Which pressure brings the basal-plane product of resistivity and mean free path of TaB2 (P6/mmm) to 5.831 ×10⁻¹⁶ Ω m², within 0.006 ×10⁻¹⁶ Ω m²? The answer is sought with PBE in Quantum ESPRESSO. Calculations are available only at the following settings: 0, 2, 4 and 6 GPa.

The first run, at 0 GPa, gives 5.938 ×10⁻¹⁶ Ω m². Starting at an extreme setting gave a value above the target. The remaining candidates therefore all lie on one side, and 2 GPa is tried next. The result is 5.900 ×10⁻¹⁶ Ω m². Drawing a straight line through the last two results puts the target near 5.6 GPa. At the nearest setting, 6 GPa, the result is 5.827 ×10⁻¹⁶ Ω m². This lies within the tolerance of the target, so the search ends after three runs.

The following table summarises each of these runs in the order in which they were made.

```
pressure (GPa)  basal-plane product of resistivity and mean free path (×10⁻¹⁶ Ω m²)
0                                                                             5.938
2                                                                             5.900
6                                                                             5.827
```